Among 13 crystals that contain zinc, one with a minimum direct gap of 3.3 eV within 0.1 eV is sought. B3LYP calculations in VASP 6.6.1 treat one candidate at a time. All crystal structures are those relaxed with PBEsol before the present runs.

Candidates listed with their known mean atomic mass:

| candidate | structure | mean atomic mass (u) |
|---|---|---|
| Zn2Hg2Te2SeS | P3m1 | 112 |
| ZnSiN2 | P3m1 | 30 |
| Zn2SeS | P3m1 | 60 |
| ScZnInO4 | R3m | 41 |
| Zn2FeH6 | Fm-3m | 21 |
| ZnSnO3 | R32 | 46 |
| Mg2ZnS3 | P-3m1 | 35 |
| ZnSnO3 | R-3 | 46 |
| ZnTe | wurtzite | 96 |
| Zn2CdTe2Se | P3m1 | 96 |
| ZnSnP2 | I-42d | 62 |
| ZnCdTe2 | P-4m2 | 108 |
| Zn4PbSe5 | R3m | 86 |

Earlier results for crystals that contain zinc show that those with a higher mean atomic mass mostly have a smaller minimum direct gap. This trend guides the choice of candidates, and it applies only to crystals that contain zinc.

1. A first calculation for Zn2CdTe2Se yields 1.4 eV.
2. The next candidate, Mg2ZnS3, has a lower mean atomic mass of 35 u and gives 3.6 eV.
3. By linear estimate from the last two results, the target lies near a mean atomic mass of 43 u. The closest remaining candidate, ScZnInO4 at 41 u, gives 3.8 eV.
4. With ScZnInO4, the result moved the wrong way despite its mean atomic mass. Other factors play a part, and the search goes on. The next candidate, ZnSnP2, has a higher mean atomic mass of 62 u and gives 2.0 eV.
5. The result falls short of the target. Next is ZnSnO3 (R32), whose mean atomic mass is lower at 46 u, and it gives 3.3 eV.

This crystal is the one that was looked for. No further candidates are checked.